Here we search 14 films with (010) faces for an electron affinity of 3.842 eV, to within 0.100 eV. Each candidate is calculated in turn with HSE06@PBE, using GPAW. The geometries come from an earlier relaxation with r2SCAN.

The table below shows each candidate's band gap, as found in earlier calculations.

| candidate | crystal structure | film | band gap (eV) |
|---|---|---|---|
| Ge2TeSe(010) | Cm | 10.1 Å | 1.169 |
| TlBS3(010) | P2_1/c | 11.8 Å | 2.858 |
| Ga6As5P(010) | Cm | 17.9 Å | 1.514 |
| HfO2(010) | P2_1/c | 7.7 Å | 3.406 |
| BaSe2(010) | C2/c | 4.8 Å | 2.221 |
| Al2Ga2AsP3(010) | Cm | 9.8 Å | 1.643 |
| AlGa2InP4(010) | Cm | 5.9 Å | 1.877 |
| K4HfCS6(010) | Imm2 | 5.7 Å | 2.900 |
| Cd3Te2Se(010) | Imm2 | 6.7 Å | 2.186 |
| Al2GaSb3(010) | Imm2 | 19.6 Å | 1.159 |
| BaCSNCl(010) | P2_1/m | 4.6 Å | 5.356 |
| TaTlS3(010) | Pnma | 3.5 Å | 2.364 |
| AlGa4As5(010) | Cm | 6.0 Å | 0.943 |
| MgCd2Te2Se(010) | Cm | 9.0 Å | 2.517 |

In earlier results for films with (010) faces, a smaller electron affinity mostly came with a larger band gap, so the band gap serves as a guide.

The search opens with BaCSNCl(010), and the result is 1.812 eV. The result is below the target. Moving to a smaller band gap, we try HfO2(010) (3.406 eV), which gives 1.566 eV. Against the rule of thumb, HfO2(010) took the result further from the target. Clearly band gap is not the whole story, and we continue. Since the value falls short, we turn to Al2GaSb3(010), with a smaller band gap of 1.159 eV. The result is 3.833 eV. This crystal meets the target, so the search is done.